### Search for the pressure at which In3Ag2Au3Pd4 (P-3m1) reaches a set lattice parameter a

Aim: the pressure that brings the lattice parameter a of In3Ag2Au3Pd4 (P-3m1) to 4.573 Å, within 0.006 Å. Method: PET-OMat-S in UPET. My calculations are restricted to the settings 0, 3, 6, 9 and 12 GPa, so I cannot evaluate any value in between.

Run 1 is at 0 GPa. It gives 4.639 Å.

So far the value is too high. It is known that pressure usually shortens the lattice parameters. I therefore choose 3 GPa as the next setting and obtain 4.602 Å.

A straight line through the last two runs reaches the target at about 5.4 GPa. The nearest available setting is 6 GPa, which gives 4.570 Å.

With this the target is met, and I close the search after three runs.